## Which biaxial strain in the (001) plane gives the wanted minimum direct gap for GeSn3O8 (C2/m)

The question was which biaxial strain in the (001) plane brings the minimum direct gap of GeSn3O8 (C2/m) to 2.574 eV, give or take 0.020 eV. I answered it with HSE06@PBE runs in GPAW 26.7.0. All crystal structures come from an earlier relaxation with PBEsol. The calculations can only be done at 0, +1, +2 and +3 %, so those are the values to pick from.

At 0 %, the result was 2.704 eV.

My first run was at an end of the range. The value came out too high. That leaves settings on one side only, so I moved to +2 %. It gives 2.429 eV.

A straight line through the last two runs reaches the target at about +0.9 %. The nearest available setting is +1 %. It gave 2.574 eV.

This lies within the tolerance of the target. The search took three runs.

This table sums up the runs above, in order.

| strain (%) | minimum direct gap (eV) |
|---|---|
| 0 | 2.704 |
| 2 | 2.429 |
| 1 | 2.574 |